In this example, the question is at which biaxial strain in the (001) plane the effective electron mass of Ta3NbO10 (Amm2) reaches 0.93 mₑ, within 0.02 mₑ. To answer it, we run calculations with PBEsol in VASP 6.6.1. Before you choose, check which settings are available. The calculations exist only for -3.6, -2.4, -1.2 and 0 %.

Starting at -2.4 %, the result is 1.07 mₑ.

Too high so far. One run is not enough to tell the direction, so the next calculation is at 0 %, giving 0.85 mₑ.

A straight line through the last two runs reaches the target at about -0.9 %. The nearest available setting is -1.2 %, which gives 0.94 mₑ.

That is within the tolerance of the target, so the search is finished.

Below, each run from the steps above appears once, in the same order as in the text.

```
strain (%)  electron mass (mₑ)
-2.4                      1.07
0                         0.85
-1.2                      0.94
```